For Ba4SrZr5O15 (Cmmm), the question is which biaxial strain in the (001) plane gives a density of 5.808 g/cm³, with a tolerance of 0.010 g/cm³. The runs use PET-MAD-S 1.6 in UPET 0.3.1. Calculations are available only at 0, +0.75, +1.5 and +2.25 %.

The first run, at 0 %, gives 6.015 g/cm³. The value found up to this point is too high. Stretching a crystal usually lowers its density, so the search moves to +1.5 %, where the result is 5.878 g/cm³. The last two runs, joined by a straight line, point to about +2.27 %. The nearest setting on offer is +2.25 %. It gives 5.811 g/cm³. That is close enough to the target of 5.808 g/cm³, and the search stops here.